## Searching crystals that contain arsenic for a target minimum direct gap

Candidates from a set of 13 crystals that contain arsenic are calculated one at a time with HSE06@PBE in GPAW 26.7.0, until one shows a minimum direct gap of 1.577 eV within 0.020 eV. The structures come from a prior relaxation with PBEsol. We list the known mean atomic mass of all candidates below.

| candidate | mean atomic mass (u) |
|---|---|
| Al2BAs2P (I-4m2) | 40.9 |
| K4ZnAsP (R3m) | 46.8 |
| Ga3AlAs4 (P-4m2) | 67.0 |
| Ga3In2As3P2 (Cm) | 72.6 |
| AlGa7As8 (P3m1) | 69.7 |
| GaIn4AsP4 (Cm) | 72.8 |
| AlB2As3 (I-4m2) | 45.6 |
| Ga5InAs6 (R3) | 76.1 |
| NbAsO5 (P4/nmm) | 35.4 |
| KZnAs (P6_3/mmc) | 59.8 |
| Ga4In2AsP5 (Cm) | 61.5 |
| In8AsP7 (Cm) | 75.6 |
| Al2In3As2P3 (Cm) | 64.1 |

Among crystals that contain arsenic, a higher mean atomic mass mostly goes with a smaller minimum direct gap in earlier results. We use this trend to choose the next candidate.

1. The search begins with NbAsO5, which yields 5.463 eV.
2. The value exceeds the target, and we choose Ga5InAs6, whose mean atomic mass is higher at 76.1 u. It gives 0.927 eV.
3. A linear estimate from the last two points suggests a mean atomic mass near 70.3 u. The closest remaining candidate is AlGa7As8, at 69.7 u, giving 1.309 eV.
4. The straight line through the last two results meets the target at a mean atomic mass of about 65.2 u, so Al2In3As2P3, with 64.1 u, comes next. It gives 1.682 eV.
5. The last two results place the target at a mean atomic mass of about 65.7 u on a straight line. Nearest among the remaining crystals is Ga3AlAs4 (67.0 u), which gave 1.565 eV.

The result identifies this crystal as the one sought.